The question here is at which strain along [100] under uniaxial stress the density of HfTiSi2 (Pmn2_1) comes to 7.481 g/cm³, to within 0.005 g/cm³. Calculations with PBEsol in VASP are used to find it. Only the following settings can be computed: -1, 0, +1 and +2 %.

A first run at 0 % gives a value of 7.516 g/cm³. The result is too high. Physics helps with the next choice here: stretching a crystal usually lowers its density. Following this, we move to +2 %, which gives 7.451 g/cm³. If we draw a straight line through the last two results, it meets the target near +1.1 %. We therefore run at +1 %, the closest available setting, and obtain 7.484 g/cm³. With this, the target of 7.481 g/cm³ is met within the tolerance, and we stop.